The strain along a shortest lattice vector under uniaxial stress is varied until the calculated minimum direct gap of WSeS (single layer) comes within 0.01 eV of 1.57 eV. All runs use PBEsol in Quantum ESPRESSO 7.5. The admissible settings for a run are limited to 0, +1, +2 and +4 %.

At 0 %, the first run yields 1.82 eV. At the limit of the range the value obtained was higher than required. The search therefore moves inward to +1 %, for which the calculation gives 1.76 eV. A straight line through the last two runs reaches the target at about +4.2 %. The nearest available setting, +4 %, gives 1.58 eV. This result lies within the tolerance, and the search ended.